Biaxial strain in the (001) plane required for a given mean nearest-neighbour distance of MgZnO2 (Pmn2_1)

For MgZnO2 (Pmn2_1), the biaxial strain in the (001) plane is sought at which the mean nearest-neighbour distance equals 1.985 Å within 0.002 Å. All runs use PET-OMAD-S in UPET. The data cover the settings -2, -1, 0, +1 and +2 % and no others.

The search begins at -2 %, with a result of 1.955 Å. So far the result is too low, and stretching a crystal usually moves its atoms apart. The search therefore moves to 0 %, which gives 1.971 Å.

The last two runs, joined by a straight line, point to roughly +1.8 %. +2 % is the closest setting available and yields 1.986 Å. The search is complete after three runs, since the result lies within the tolerance.

In the table that follows, each run is given in the order it was carried out.

```
strain (%)  mean nearest-neighbour distance (Å)
-2                                        1.955
0                                         1.971
2                                         1.986
```